# Adjusting biaxial strain in the (0001) plane to reach a target Drude plasma energy in Ag (P6_3/mmc)

For Ag (P6_3/mmc), we look for the biaxial strain in the (0001) plane that gives a Drude plasma energy of 9.13 eV within 0.02 eV. The Drude plasma energy is calculated with PBEsol, using the unnamed code. For this question, the set of allowed settings is fixed: -4.5, -3, -1.5 and 0 %.

Starting at 0 %, the calculation gives 9.00 eV.

The result of the first run, made at the edge of the range of settings, was below the target. This leaves settings on one side only. Of these, -1.5 % is run next, with the result 9.13 eV. This result is within the tolerance, and the search ends after two runs.